# Finding the pressure that gives C (diamond) the wanted mean nearest-neighbour distance

The goal is a mean nearest-neighbour distance of 1.526 Å for C (diamond), with a tolerance of 0.001 Å, and the setting we vary is the pressure. Each run is a PET-MAD-S 1.6 calculation in UPET 0.3.1. Runs exist for 0, 3, 6, 9 and 12 GPa. Those are the only settings we can pick from.

The first run, at 3 GPa, gives 1.536 Å. The current value is too high. It is known that pressure usually brings the atoms closer together. Following that, the next setting is 6 GPa, with a result of 1.533 Å. Using a straight line through the two latest runs, we'd expect the target at about 13.0 GPa. We run the nearest setting, 12 GPa, and get 1.526 Å. So the result falls within the tolerance, and the search is finished after three runs.